# Picking a crystal by mean nearest-neighbour distance from among crystals that contain platinum

Let's find a crystal among 8 crystals that contain platinum whose mean nearest-neighbour distance is 2.5718 Å, within 0.0100 Å. We run VASP with revPBE on one candidate at a time. The table below gives the mean atomic mass of each candidate, which we know in advance.

```
candidate,mean atomic mass (u)
Ni3Pt (Fm-3m),92.79
PtMoSi (half-Heusler),106.37
Pt2Ge (P6_3/mmc),154.26
Pt2Si3 (P6_3/mmc),94.88
AuPt3 (Cu3Au type),195.55
AlPt (CsCl type),111.03
Pt2Si (I4/mmm),139.41
ScPt (CsCl type),120.02
```

We can use a trend from earlier results: among crystals that contain platinum, the mean atomic mass and the mean nearest-neighbour distance mostly rise together. So when the mean nearest-neighbour distance should be larger, we pick a candidate whose mean atomic mass is higher.

1. We start with Pt2Si3, and its mean nearest-neighbour distance comes out as 2.4845 Å.
2. As the result falls short of the target, AlPt, with a higher mean atomic mass of 111.03 u, is calculated next and gives 2.6864 Å.
3. A straight line through the last two results puts the target at a mean atomic mass of about 101.86 u. Of the crystals left, PtMoSi comes closest with 106.37 u, and it gives 2.5714 Å.

That matches the target of 2.5718 Å, and we can stop after three runs.